## Matching the effective electron mass to a target across crystals of four elements

Task: among 11 crystals of four elements, find one with an effective electron mass of 0.24 mₑ ± 0.03 mₑ. Each candidate is calculated separately with PBE in CP2K 2026.2. Relaxation of the structures had been done earlier, with r2SCAN.

The minimum direct gap of each candidate is known from earlier calculations:

```
candidate   structure  minimum direct gap (eV)
Zr3Hf3N4O6         Cm                     3.00
La2TaAlO7        Cmmm                     0.72
HfTiGe2O6      P4/mmm                     1.77
TaNb2VO10          Pm                     2.02
BaSrZr2O6        Cmcm                     3.50
ScTaGe2O6       Fm-3m                     1.60
GaB2PN2          P3m1                     0.85
NaLaSn2O6       I-42m                     1.87
Mg2ZrHfO6       Fm-3m                     0.73
Sr2ZrPbO6       Fm-3m                     2.76
SiGeSnO6           Cc                     2.81
```

The minimum direct gap serves as a guide here, since earlier results for crystals of four elements show that a larger minimum direct gap mostly comes with a larger effective electron mass. The first candidate is NaLaSn2O6, with an effective electron mass of 0.30 mₑ. Too high, so next comes a crystal with a smaller minimum direct gap: HfTiGe2O6, at 1.77 eV. It gives 0.26 mₑ. That is the crystal sought. Search complete after two runs.